We want to find the biaxial strain in the (110) plane at which TiCu (P4/nmm) has a density of 7.024 g/cm³, allowing 0.020 g/cm³ either way. Each run is a calculation with PBEsol in the unnamed plane-wave code. Runs are available at -3.6, -2.4, -1.2 and 0 % and at no other settings.

Our starting point is 0 %, which gives 6.694 g/cm³. The result is too low, and stretching a crystal usually lowers its density. Following that, we choose -2.4 % for the next run and obtain 6.910 g/cm³. The straight line through our last two points crosses the target near -3.7 %. Running at -3.6 %, the closest setting, gives 7.030 g/cm³. This is within the tolerance of the target, so the search ends here after three runs.